To find which of 11 crystals of space group Pmm2 that contain oxygen has a degree of spin polarisation near the Fermi level of 65 % within 3 %, candidates are calculated one at a time with PBE in VASP 6.6.1. The following values of mean nearest-neighbour distance come from earlier calculations on the candidates.

| candidate | mean nearest-neighbour distance (Å) |
|---|---|
| KTiTeO | 2.3474 |
| LaCoSO2 | 2.0931 |
| AlRuBi2O6 | 2.0041 |
| LaCoTeO2 | 2.2546 |
| Sr2ZrRuO6 | 2.1759 |
| Ca2NbFeO6 | 2.0234 |
| RuSnPb2O6 | 2.1145 |
| KTiSeO | 2.2746 |
| RbTiSeO | 2.3094 |
| CsTiSeO | 2.3479 |
| KTiSO | 2.2355 |

Among crystals of space group Pmm2 that contain oxygen, a larger mean nearest-neighbour distance has mostly gone with a higher degree of spin polarisation near the Fermi level in earlier results, and the search uses this as a guide.

The calculation for LaCoSO2, the first candidate, gives 21 %. To bring the value up, a crystal with a larger mean nearest-neighbour distance is chosen: KTiSeO, at 2.2746 Å. It gives 99 %. A straight line through the last two results puts the target at a mean nearest-neighbour distance of about 2.1955 Å. Among the crystals left, Sr2ZrRuO6 comes nearest, at 2.1759 Å, and gives 62 %. With this result the target is met, and the search among the crystals is complete.